Using SIESTA with PBEsol, runs at several settings were made to find the pressure at which the density of NiSe (NiAs type) is 7.78 g/cm³, within 0.02 g/cm³. Only the settings 0, 2.5, 5 and 7.5 GPa were available for the runs.

Starting at 0 GPa, the calculation returns 7.54 g/cm³.

It is known that pressure raises the density. As the current value was too low, this pointed towards 2.5 GPa, and that run returned 7.67 g/cm³.

According to a straight line through the last two points, the target lies at about 4.6 GPa. The nearest setting that can be used is 5 GPa, which gives 7.79 g/cm³.

This meets the target of 7.78 g/cm³ within the tolerance, which brought the search to an end.